Question: which of 8 crystals of two elements has a density of 4.09 g/cm³, within 0.30 g/cm³? The density is calculated with LDA in ABINIT 10.8.3, one candidate at a time. Each candidate is listed with its mean atomic mass, which is already known.

| candidate | mean atomic mass (u) |
|---|---|
| TaV3 (Fm-3m) | 83 |
| AgRu3 (P4/mmm) | 103 |
| TiO2 (P6_222) | 27 |
| TiSi2 (Fddd) | 35 |
| PbSe (rock salt) | 143 |
| RbF (rock salt) | 52 |
| AlMo (Cmmm) | 61 |
| HfPd2 (I4/mmm) | 130 |

Trend for crystals of two elements from earlier results: higher mean atomic mass, mostly higher density. The search follows this trend.

Starting with AlMo gives 6.99 g/cm³.

Above target, so the next choice is TiO2, with a lower mean atomic mass of 27 u. It yields 2.31 g/cm³.

A straight line through the last two results puts the target at a mean atomic mass of about 40 u. Of the remaining candidates, TiSi2 comes nearest (35 u). It gives 4.27 g/cm³.

This meets the target within the tolerance, and the search among the crystals ends here.